Search for the share of Ge replaced by Sn that gives Si7Ge (Cmm2) a target density

The question is at which share of Ge replaced by Sn the density of Si7Ge (Cmm2) reaches 2.683 g/cm³, within 0.020 g/cm³. Calculations with PBE in VASP 6.6.1 answer it. Only the settings 0, 33.3, 66.7 and 100 % are available for runs.

The search starts at 0 %. The result is 2.544 g/cm³. Run 1 used the outermost setting. The value was below the target. Settings past this end do not exist. The search therefore continues inward with 66.7 %. This run gives 2.724 g/cm³. The target lies between the results at 0 % and 66.7 %. The next run is at 33.3 %, between the two. It gives 2.637 g/cm³. Between 33.3 % and 66.7 % there is no further setting. Their results enclose the target of 2.683 g/cm³. Each result is outside the tolerance. The nearest is 66.7 %. It gives 2.724 g/cm³. The target would be reached at about 51 % on a straight line.